Which biaxial strain in the (001) plane gives LuH2 (fluorite) a phonon-limited resistivity at 300 K of 14.4 μΩ cm? A deviation of up to 0.1 μΩ cm is accepted. The phonon-limited resistivity at 300 K is calculated with r2SCAN in the unnamed plane-wave code. The available settings are 0, +0.75, +1.5 and +2.25 %. No others can be computed.

At 0 %, the result is 14.0 μΩ cm.
The result is too low, and the first run sat at the edge of the range. So only one direction is left. Running +0.75 % gives 14.4 μΩ cm.
This meets the target, 14.4 μΩ cm, within the tolerance. The search took two runs.